### Required strain along [001] under uniaxial stress for a given volume per atom of AlCu (C2/m)

For AlCu (C2/m) I looked for the strain along [001] under uniaxial stress that gives a volume per atom of 13.772 Å³, accepting a deviation of up to 0.010 Å³. The calculations were done with PET-MAD-S 1.6 in UPET 0.3.1. Only the following settings can be run: -1.2, 0, +1.2 and +2.4 %.

The first run, at -1.2 %, gives 13.597 Å³. It is known that stretching a crystal usually gives it more volume. The value I have is too low, so I stepped to +1.2 % on the appropriate side and obtained 13.774 Å³. The result is within tolerance of the target, so no further runs are needed. Total: two runs. For exactly 13.772 Å³, interpolation between the runs gives roughly +1.17 %.